## Finding the biaxial strain in the (001) plane that gives AlAs (zinc blende) the wanted mean nearest-neighbour distance

I looked for the biaxial strain in the (001) plane that brings the mean nearest-neighbour distance of AlAs (zinc blende) to 2.4737 Å, within 0.0010 Å, using r2SCAN in GPAW. For reference, the setup only allows runs at 0, +0.75, +1.5 and +2.25 %.

The first run, at 0 %, gives 2.4609 Å. The value so far is too low. Since stretching a crystal usually moves its atoms apart, the next setting to try is +1.5 %, which gave 2.4737 Å. That's within the tolerance, so the search is done.